Films that contain indium: a search on ionisation energy

Question: which of 13 films that contain indium has an ionisation energy of 5.521 eV, within 0.070 eV? We calculate the ionisation energy one candidate at a time, using HSE06@PBE in GPAW. All calculations start from structures relaxed with r2SCAN.

Earlier calculations cover the band gap of each candidate. The values are collected in this table.

| candidate | crystal structure | film | band gap (eV) |
|---|---|---|---|
| AlIn2As2P(010) | Imm2 | 6.2 Å | 1.179 |
| Ga4InP5(010) | Cm | 5.8 Å | 1.130 |
| ZnIn2Se4(101) | I-42m | 5.1 Å | 2.187 |
| KInS2(11-20) | R-3m | 3.9 Å | 3.574 |
| In2O3(010) | Pbcn | 5.5 Å | 1.972 |
| In3AsP2(010) | Imm2 | 6.3 Å | 1.042 |
| Al2InSb3(11-20) | P3m1 | 8.9 Å | 1.363 |
| AlInAsP(100) | Pmn2_1 | 10.2 Å | 1.743 |
| Ga3InAs2P2(010) | Cm | 6.0 Å | 1.017 |
| Ga2InAsP2(010) | Cm | 4.0 Å | 2.482 |
| Ga2InAs3(010) | Cmc2_1 | 10.6 Å | 1.447 |
| Ga2In3P5(100) | C2 | 18.0 Å | 1.781 |
| LiInSe2(010) | Pna2_1 | 8.4 Å | 2.793 |

The choice is guided by earlier results for films that contain indium. They show that a larger band gap mostly comes with a higher ionisation energy.

Candidate 1 is In2O3(010). It gives 7.562 eV.

Since the value is too high, we look for a smaller band gap. Ga3InAs2P2(010) has 1.017 eV. It gives 5.565 eV.

This is the crystal the search was after. It took two runs to find it.